Goal: find which of 8 crystals of four elements has a formation energy of -0.7066 eV/atom, within 0.1000 eV/atom. The formation energy is calculated for one candidate at a time with r2SCAN in the unnamed code. From earlier calculations, mean nearest-neighbour distance for each candidate is as follows.

```
candidate   structure  mean nearest-neighbour distance (Å)
Ba2TaInO6       Fm-3m                                 2.20
MgGe2TeO6       Fm-3m                                 2.08
Y2HfSiO7           Cm                                 1.85
Ba2NbInO6      P4/mmm                                 2.18
TiSiSn2O8        P3m1                                 1.74
MgBe4CdTe6         P3                                 2.51
HfNbPb2O6      P4/mmm                                 2.21
AlInAg2Te4     P222_1                                 2.72
```

Guide for the choice: in earlier results for crystals of four elements, mean nearest-neighbour distance and formation energy mostly rise together, a larger mean nearest-neighbour distance with a higher formation energy.

Starting with AlInAg2Te4: -0.4044 eV/atom. That is too high, so the next candidate should have a smaller mean nearest-neighbour distance: HfNbPb2O6, with 2.21 Å, which gives -2.4266 eV/atom. Since the value is too low, MgBe4CdTe6 is tried next for its larger mean nearest-neighbour distance of 2.51 Å. It gives -0.5165 eV/atom. Search closed without a match. The results so far and the search rule put the wanted mean nearest-neighbour distance between 2.21 Å and 2.51 Å, but no untried candidate falls in that range. Closest: MgBe4CdTe6, at -0.5165 eV/atom.